### Finding a target substitution energy among point defects in crystals that contain aluminium

Among 15 point defects in crystals that contain aluminium, one is sought whose substitution energy lies within 0.20 eV of 5.38 eV. Candidates are calculated one after the other, using r2SCAN in the unnamed plane-wave code. The table lists the distance to the site's neighbours of each candidate, taken from earlier calculations.

\begin{tabular}{lrrr}
\hline
candidate & crystal structure & defect & mean distance to neighbours (Å) \\
\hline
AlIn2As3 & P3m1 & Si-doped, cell of 48 atoms & 2.56 \\
SrCaZr2Al8 & R3m & Nb-doped, cell of 48 atoms & 3.17 \\
AlAgS2 & P3m1 & Sn-doped, cell of 36 atoms & 2.63 \\
Al2GaInN4 & Cm & Ge-doped, cell of 32 atoms & 1.91 \\
AlGaPN & R3m & Ge-doped, cell of 28 atoms & 2.49 \\
TiAl & P4/mmm & In-doped, cell of 32 atoms & 2.90 \\
ZnAl2O4 & spinel & S-doped, cell of 28 atoms & 2.22 \\
AlGaIn2O6 & P-6m2 & Pb-doped, cell of 30 atoms & 2.33 \\
TiAl2O5 & Cmcm & Se-doped, cell of 48 atoms & 2.36 \\
MnAl12 & Im-3 & Cd-doped, cell of 26 atoms & 2.83 \\
Al2O3 & R3m & Si-doped, cell of 35 atoms & 1.89 \\
GaAlSb2 & I-42d & Hg-doped, cell of 40 atoms & 2.77 \\
ScAl & R-3m & Fe-doped, +4.5\% biaxial strain in the (111) plane, cell of 32 atoms & 2.92 \\
Al5Ni3 & C2/m & Ga-doped, cell of 32 atoms & 2.64 \\
Mn3Al10 & P6\_3/mmc & Fe-doped, cell of 26 atoms & 2.61 \\
\hline
\end{tabular}

Among point defects in crystals that contain aluminium, those with a larger distance to the site's neighbours mostly have a lower substitution energy. The search uses this as a guide.

The search starts with Si-doped AlIn2As3. The result is 1.68 eV. The value falls short. Moving to a smaller distance to the site's neighbours, the next candidate is Si-doped Al2O3 (1.89 Å). It gives 5.29 eV. The search ends with this crystal, after two runs. Its result is within the tolerance.